At which strain along [1-100] under uniaxial stress does the uniaxial stress of Co7Pd3 (P3m1) come to −2.213 GPa, within 0.200 GPa? This question is answered here with PET-OMat-S calculations in UPET. Only the settings -1, -0.5, +0.5 and +1 % were available for the runs.

A first run was made at −0.5 % and gave −1.168 GPa. It is known that more stretching needs more tensile stress. As the current value was too high, this pointed towards −1 %, and that run returned −2.338 GPa. This meets the target of −2.213 GPa within the tolerance, which brought the search to an end.